Calculations with PET-OMAD-S in UPET are used to find the biaxial strain in the (001) plane at which the density of NaAlTe2 (I4/mcm) comes to 4.635 g/cm³, allowing a deviation of 0.006 g/cm³. Calculations can be performed only at the following settings: -1.5, -1, -0.5 and 0 %.

The initial run is made at 0 %. It gives 4.519 g/cm³. The value obtained so far is too low. Since stretching a crystal usually lowers its density, the next run is made at -0.5 %, which gives 4.557 g/cm³. Drawing a straight line through the two most recent results, one expects the target at roughly -1.53 %. At -1.5 %, the nearest setting to this, the value is 4.633 g/cm³. It agrees with the target of 4.635 g/cm³ within the tolerance, which concludes the search.